It was to be determined which of 13 crystals with the rock-salt structure has a lattice parameter a of 6.0067 Å within 0.0900 Å. Candidates were calculated one after the other using GPAW at the PBEsol+D3(BJ) level. The mean atomic mass, already known for each candidate, is listed in the following table.

```
candidate  mean atomic mass (u)
GeC                        42.3
AlN                        20.5
PbO                       111.6
ZnO                        40.7
AgF                        63.4
CaTe                       83.8
LuBi                      192.0
BP                         20.9
InSb                      118.3
CsCl                       84.2
CaO                        28.0
LiF                        13.0
CdO                        64.2
```

For crystals with the rock-salt structure, it was found earlier that the lattice parameter a is mostly larger where the mean atomic mass is higher. This trend is used in selecting candidates.

LiF was calculated first, yielding a lattice parameter a of 4.0020 Å.

Since the last result was too low, a candidate with a higher mean atomic mass was taken. For InSb (118.3 u), 5.9376 Å was obtained.

This crystal meets the tolerance and is recorded as the result of the search, which required two runs.